This brief looks for the thickness of a film with (001) faces at which MgF2 (rutile) has a band gap of 6.965 eV, to within 0.007 eV. The calculations use r2SCAN and are run with VASP. The structures used here come from an earlier relaxation with PBEsol. For reference, the available settings are 4.6, 7.6, 10.7 and 13.7 Å, and no others.

At 4.6 Å, the first calculation yields 6.516 eV. Since the first run already used the outermost setting and fell short, only one side of the range is left to try. With 7.6 Å, the value comes out at 6.860 eV. The value moved toward the target but did not reach it. Going further, to 10.7 Å, gives 6.945 eV. The last step went the right way but not far enough, so the next run is at 13.7 Å, further on. It gives 6.962 eV. This lies within the tolerance, so the search ends after four runs.

All runs described so far appear in the following table, in the order they were carried out.

\begin{tabular}{lr}
\hline
thickness (Å) & band gap (eV) \\
\hline
4.6 & 6.516 \\
7.6 & 6.860 \\
10.7 & 6.945 \\
13.7 & 6.962 \\
\hline
\end{tabular}